The exercise asked which of 12 crystals that contain sulfur had a Young's modulus of 34 GPa, within 3 GPa. The Young's modulus was calculated with vdW-DF-C09 in SIESTA, one candidate at a time. The table below lists the formation energy of each candidate, taken from earlier calculations.

```
candidate   structure  formation energy (eV/atom)
Li2ZnSnS4       I-42m                      -1.024
NbSn3S8         P-3m1                      -0.737
CdAg2S2         P-3m1                      -0.363
In2SeS          P-6m2                      -0.586
W2S5O          I4/mmm                      -0.485
CdPbSeS           R3m                      -0.608
CaSn3Se2S2     P4/mmm                      -1.021
Ca2SO          P4/mmm                      -2.636
WMo3S8           Pmm2                      -1.248
MoSnS4          P-6m2                      -0.644
Ag2PbS2         P-3m1                      -0.370
Sc2Zn2S5        P-3m1                      -1.620
```

Earlier data on crystals that contain sulfur showed a higher formation energy mostly paired with a lower Young's modulus. The next candidate was chosen with this in mind. We began with Ca2SO and obtained 132 GPa. Being too high, the result led to the choice of MoSnS4, a crystal with a higher formation energy of -0.644 eV/atom, which yielded 73 GPa. The last value exceeded the target, so Ag2PbS2, with its higher formation energy of -0.370 eV/atom, was calculated next, giving 57 GPa. Since the last result was too high, a candidate with a higher formation energy was taken. For CdAg2S2 (-0.363 eV/atom), 32 GPa was obtained. With the value inside the tolerance around the target of 34 GPa, this crystal was the answer, found after four runs.